Out of 12 crystals that contain phosphorus, one is sought whose elastic constant C13 equals 115 GPa within 4 GPa. The elastic constant C13 is computed candidate by candidate with PET-OMAD-S in UPET 0.3.1.

The starting point is the mean nearest-neighbour distance of each candidate, taken from earlier calculations. The table lists them.

```
candidate   structure  mean nearest-neighbour distance (Å)
Ga2InAsP2       I-4m2                                 2.42
Ga3B2Sb2P3        R3m                                 2.24
ScPO4        I4_1/amd                                 1.65
InBPN             R3m                                 1.81
YScAl2P4         R-3m                                 2.58
TaWMoP3           P-6                                 2.46
Ga4SbAsP2       I-42m                                 2.42
Cd2PI            P3m1                                 2.59
Ga2SbP          P-4m2                                 2.46
La2Be3P4        P-6m2                                 2.29
Mg4PI5          P-62m                                 2.67
In4SbAs2P       P-42m                                 2.62
```

In crystals that contain phosphorus, the elastic constant C13 and the mean nearest-neighbour distance have mostly varied in opposite directions in earlier results. The search relies on this tendency when choosing candidates.

The search starts with Mg4PI5, which gives 12 GPa. Too low a value calls for a smaller mean nearest-neighbour distance. The candidate InBPN, with 1.81 Å, is calculated next and gives 70 GPa. This result is too low. A crystal with a smaller mean nearest-neighbour distance is taken next. This is ScPO4, with a mean nearest-neighbour distance of 1.65 Å, and it gives 114 GPa. With 114 GPa, ScPO4 meets the target. The search ended after three runs.